Which of 9 crystals that contain copper has a formation energy of −0.566 eV/atom, within 0.040 eV/atom? The formation energy is calculated with PBE in SIESTA for one candidate at a time. Candidates, with mean atomic mass as already known:

```
candidate    structure  mean atomic mass (u)
Al5NiCu4          C2/m                    45
Zn4CuRu         P6/mmm                    71
Al4CuIr           R-3m                    61
NiCuRu2           R-3m                    81
Co3Cu             R-3m                    60
NaCuBrCl           R3m                    50
Li2CuS2          P-4m2                    28
Hf2AlCu           P3m1                   112
In3CuAg2Au9       P3m1                   160
```

Guide for the choice: in earlier results on crystals that contain copper, those with a higher mean atomic mass mostly had a higher formation energy.

1. Candidate 1, NiCuRu2: formation energy 0.227 eV/atom.
2. Above target. Al5NiCu4, whose mean atomic mass is lower at 45 u, gives −0.294 eV/atom.
3. A candidate with a lower mean atomic mass should bring the value down. The next one is Li2CuS2, whose mean atomic mass is 28 u, and it gives −0.823 eV/atom.

The search ended without a match. The results so far and the search rule place the wanted mean atomic mass between 28 u and 45 u. No untried candidate falls in that range. The closest result was for Li2CuS2, at −0.823 eV/atom.